Calculations with EAM in LAMMPS 22 Jul 2025 were run on one candidate at a time to find which of 14 films with (111) faces had a surface energy of 0.94 J/m², within 0.04 J/m².

For each candidate, mean nearest-neighbour distance was available from earlier calculations and is shown here.

| candidate | crystal structure | film | mean nearest-neighbour distance (Å) |
|---|---|---|---|
| FeNi3(111) | Cu3Au type | 10.2 Å | 2.4914 |
| Fe(111) | bcc | 5.7 Å | 2.4415 |
| TiAg3(111) | Cu3Au type | 7.1 Å | 2.8614 |
| CuAu3(111) | Cu3Au type | 6.9 Å | 2.7016 |
| Ag3Au(111) | Cu3Au type | 7.2 Å | 2.8266 |
| Fe3Pd(111) | Cu3Au type | 8.6 Å | 2.5738 |
| Al2Pd(111) | antifluorite | 6.9 Å | 2.5497 |
| Al2Cu(111) | antifluorite | 13.2 Å | 2.4453 |
| Ag3Pt(111) | Cu3Au type | 4.6 Å | 2.6845 |
| Al(111) | fcc | 18.7 Å | 2.8609 |
| AuPt3(111) | Cu3Au type | 9.3 Å | 2.7027 |
| Au3Pd(111) | Cu3Au type | 9.3 Å | 2.7744 |
| Al3Ni(111) | Cu3Au type | 13.3 Å | 2.6383 |
| Co3Cu(111) | Cu3Au type | 8.2 Å | 2.4927 |

For films with (111) faces, earlier results indicated that surface energy mostly fell as mean nearest-neighbour distance rose, with a larger mean nearest-neighbour distance giving a lower surface energy. Candidates were chosen accordingly.

The first candidate was CuAu3(111), with a surface energy of 1.26 J/m². Being too high, the value called for a crystal with a larger mean nearest-neighbour distance. Al(111), at 2.8609 Å, was chosen and gave 0.87 J/m². A straight line through the last two results put the target at a mean nearest-neighbour distance of about 2.8323 Å. Of the remaining candidates, Ag3Au(111) came nearest, with 2.8266 Å, and it gave 0.94 J/m². This crystal was within the tolerance of the target, and the search ended after three runs.